YSc5N6 (P2/m): lattice parameter b against share of Sc replaced by Al

Which share of Sc replaced by Al brings the lattice parameter b of YSc5N6 (P2/m) to 3.0839 Å, within 0.0100 Å? PBEsol calculations in Quantum ESPRESSO give the answer. We can run at 0, 20, 60, 80 and 100 % only.

Starting at 20 % gives 3.1632 Å.

That is too high, and one run does not show which way to go, so a second run follows at 80 %: 3.0472 Å.

A straight line through the two latest runs hits the target at about 61 %. At 60 %, the nearest available setting, the result is 3.0817 Å.

This is within tolerance of the target, so the search ends.